## Determination of the biaxial strain in the (001) plane at which MoSiC2 (P-4m2) attains a specified density

The biaxial strain in the (001) plane at which the density of MoSiC2 (P-4m2) reaches 5.21 g/cm³, within 0.01 g/cm³, is sought. It is determined by calculations with PBEsol in Quantum ESPRESSO 7.5. Only the settings 0, +1, +2 and +3 % can be used for runs.

Starting at 0 %, the calculation yields 5.30 g/cm³. The current value being too high, the next setting is taken on the side indicated by the fact that stretching a crystal usually lowers its density. At +1 %, 5.25 g/cm³ is found. The last two runs, joined by a straight line, put the target at roughly +1.8 %. The run is made at +2 %, the nearest available setting, and gives 5.20 g/cm³. The tolerance is met, and no further runs are needed. In all, three runs were made.

A complete record of the runs, arranged in the order of execution, is given in the table below.

| strain (%) | density (g/cm³) |
|---|---|
| 0 | 5.30 |
| 1 | 5.25 |
| 2 | 5.20 |